The search is for a crystal among 10 crystals of space group C2/m whose band gap is 2.87 eV within 0.10 eV. Calculations with SCAN in VASP are done for one candidate at a time. The structures used were not relaxed with the present method but had been relaxed earlier with r2SCAN. The mean atomic mass is already known for every candidate and is listed below.

| candidate | mean atomic mass (u) |
|---|---|
| NbAs2 | 80.9 |
| HfTi3S8 | 48.2 |
| YSc2AlN4 | 32.7 |
| HfTi3O8 | 37.5 |
| Al5InN6 | 27.8 |
| Ti2NbAl9 | 36.0 |
| ScAl4InN6 | 29.3 |
| HfTi3Se8 | 79.5 |
| Hf5N5O2 | 82.9 |
| Ge4Te3Se | 94.0 |

For crystals of space group C2/m, earlier results show that a higher mean atomic mass mostly goes with a smaller band gap. This was used to guide the choice.

A first calculation for HfTi3Se8 yields 0.00 eV.

The value is too low. A candidate with a lower mean atomic mass, Al5InN6 at 27.8 u, was calculated next and yields 4.10 eV.

A linear estimate from the last two results places the target near a mean atomic mass of 43.3 u. The closest remaining candidate is HfTi3S8, at 48.2 u, which gives 0.00 eV.

From a straight line through the two most recent results, a mean atomic mass of about 33.9 u is expected to meet the target. YSc2AlN4, with 32.7 u, is nearest among those left and yields 0.76 eV.

To bring the result up, ScAl4InN6 was tried, having a lower mean atomic mass of 29.3 u. It gives 2.92 eV.

This crystal is thus the one that was sought, found after five runs.